For Ti2Cd (I4/mmm), we seek the biaxial strain in the (001) plane at which the density of states near the Fermi level comes to 0.659 states/eV per atom within 0.004 states/eV per atom, using PBEsol calculations in the unnamed plane-wave code. Calculations are available only at -0.8, 0, +0.8 and +1.6 %, so the answer must be chosen from these settings.

At 0 %, the starting point, the result is 0.631 states/eV per atom. The value is too low so far, and the direction of change is not yet known, so -0.8 % is tried next. The result is 0.608 states/eV per atom. A straight line through the two latest results gives about +0.97 % for the target. The nearest available setting, +0.8 %, yields 0.660 states/eV per atom. The result is within the tolerance, which ends the search after three runs.